Calculations with PBE in CP2K 2026.2 are used to find the pressure at which HfTaC2 (P4/mmm) has a lattice parameter a of 3.165 Å, within 0.003 Å. Calculations can be carried out at 0, 5, 10, 15 and 20 GPa and at no other settings.

The search is started at 0 GPa, where 3.216 Å is obtained. Because pressure usually shortens the lattice parameters, and the value so far is too high, the search was moved to 5 GPa. A value of 3.198 Å was found.

A straight-line estimate through the last two points gives about 14.2 GPa. The nearest available setting is 15 GPa, and it yields 3.164 Å. The target of 3.165 Å is thereby met within the tolerance. No further runs are needed.

All runs are reported below in the sequence in which they were performed.

| pressure (GPa) | a (Å) |
|---|---|
| 0 | 3.216 |
| 5 | 3.198 |
| 15 | 3.164 |